## The volume per atom of Ir3Te5Se (Cm) as a function of biaxial strain in the (010) plane

We seek the biaxial strain in the (010) plane for which the calculated volume per atom of Ir3Te5Se (Cm) equals 23.82 Å³ within 0.05 Å³. All runs use PET-MAD-S 1.6 in UPET 0.3.1. Runs can be carried out at -1.6, -0.8, 0, +0.8 and +1.6 %, and at no other setting.

A first calculation at 0 % gives 23.57 Å³.

Result so far: too low. Physical basis for the next step: stretching a crystal usually gives it more volume. Next setting: +0.8 %, giving 23.81 Å³. The answer is therefore +0.8 %, which gives 23.81 Å³. The search required two runs.